Using UPET and PET-MAD-S 1.6, we look for the pressure at which the calculated lattice parameter a of GaHgSe2 (I4/mcm) equals 7.622 Å, allowing a deviation of 0.040 Å. Only 0, 2, 4, 6 and 8 GPa are available as settings for the runs, and any answer must be chosen from among them.

As a starting point we take 0 GPa, and the result is 8.076 Å.

Since the value is too high and pressure usually shortens the lattice parameters, there is no need to test settings on the other side. The next run, at 2 GPa, produces 7.824 Å.

The linear estimate based on the last two runs is about 3.6 GPa. Since 4 GPa is the nearest setting we have, we run there and find 7.624 Å.

That is close enough to the target of 7.622 Å, and the search stops after three runs.